# Identifying a crystal with a given formation energy among crystals that contain lead

Among 13 crystals that contain lead, we look for a formation energy of −0.923 eV/atom, allowing a tolerance of 0.070 eV/atom. The formation energy is computed with TM in VASP 6.6.1, one candidate at a time. As a starting point, the table below gives the mean nearest-neighbour distance of each candidate, taken from earlier calculations.

```
candidate	structure	mean nearest-neighbour distance (Å)
La4Sn3PbO4	I4mm	2.621
PbO2	Pa-3	2.205
Cu2PbO2	I4_1/amd	1.980
HgPbSe2	P-4m2	2.777
Zn3PbTe4	Pm-3m	2.942
ZnPb3Te4	P-43m	2.831
MgHgPb2As4	I-4	2.638
Cd3PbTe4	Pm-3m	3.063
VPb2O4	I4/mmm	2.120
Hg3PbTe4	Pm-3m	3.069
Sn3PbTe4	Pm-3m	3.165
Pb4TeSe3	Cmmm	3.077
CaPbO3	R-3	2.196
```

For crystals that contain lead, earlier results indicate that the formation energy is mostly higher when the mean nearest-neighbour distance is larger. The search makes use of this.

The first candidate is Sn3PbTe4, with a formation energy of −0.321 eV/atom. Because this is too high, the search moves to ZnPb3Te4, a crystal with a smaller mean nearest-neighbour distance of 2.831 Å. Its result is −0.075 eV/atom. The calculation for ZnPb3Te4 does not follow the rule of thumb, since the result moves away from the target. Other factors besides the mean nearest-neighbour distance matter, so we continue. Since the result is too high, the next candidate should have a smaller mean nearest-neighbour distance. We choose PbO2, with 2.205 Å, and obtain −0.954 eV/atom. This value agrees with the target of −0.923 eV/atom within the tolerance, so this crystal is the one looked for.